Goal: a density of states near the Fermi level of 1.169 states/eV per atom ± 0.010 states/eV per atom for CoNiW2 (Pmmm), by varying the thickness of a film with (110) faces. Calculations: PBE, VASP 6.6.1. The calculations can be run at 4.3, 6.5, 8.7 and 10.9 Å and at no other setting.

At 8.7 Å: 1.079 states/eV per atom.

Too low, but which way to go is not yet known. At 10.9 Å: 0.934 states/eV per atom.

Reversing direction, the run at 4.3 Å gives 1.215 states/eV per atom.

The results at 4.3 Å and 8.7 Å bracket the target, so 6.5 Å is tried next: 1.166 states/eV per atom.

The result is close enough to 1.169 states/eV per atom, so the search is complete after four runs.